To find which of 9 crystals that contain zinc reached a volume per atom of 13.935 Å³, within 0.600 Å³, candidates were calculated singly with SevenNet-0 in SevenNet 0.13.0.

The known mean atomic mass of the candidates is shown in the following table.

```
candidate,mean atomic mass (u)
Zn5Te2Se3 (Imm2),81.90
Li3Zn2 (R-3m),30.32
MnZn5Cd2O8 (P3m1),45.92
Zn5CdO6 (P3m1),44.61
HfZn2SnO6 (R3),52.40
Zn2Sn2SbP3 (C2),72.86
ZnAlCd (P4mm),68.26
ZnCdO2 (I4_1/amd),52.45
MgZn5Te6 (R3),93.07
```

For crystals that contain zinc, earlier results suggested that a higher mean atomic mass usually meant a larger volume per atom, so the search followed that lead. First came Zn5Te2Se3, and its volume per atom turned out to be 25.894 Å³. The value was too high, pointing to a lower mean atomic mass. The next candidate, Zn5CdO6 with 44.61 u, gave 13.108 Å³. Joining the last two results with a straight line suggested a mean atomic mass near 47.02 u. MnZn5Cd2O8, at 45.92 u, was the nearest remaining choice and gave 13.706 Å³. With that result, the search had found its crystal after three runs.